**Biaxial strain in the (001) plane as a control on the band gap of SnPbSeS (Pm)**

Using LDA in GPAW, we look for the biaxial strain in the (001) plane that brings the band gap of SnPbSeS (Pm) to 0.515 eV, allowing a tolerance of 0.020 eV. Structural relaxation had been carried out beforehand with rev-vdW-DF2, and these structures were used without change. Calculations are available only at the following settings: -3, -2, -1 and 0 %.

Starting at 0 %, the result is 0.556 eV. With the extreme setting already giving too high a value, the search can only proceed in one direction. The next run therefore uses -1 %, and the value it gives is 0.502 eV. The value falls within the tolerance, and the search stops here, having used two runs. Interpolated between the runs, the setting for exactly 0.515 eV is about -0.76 %.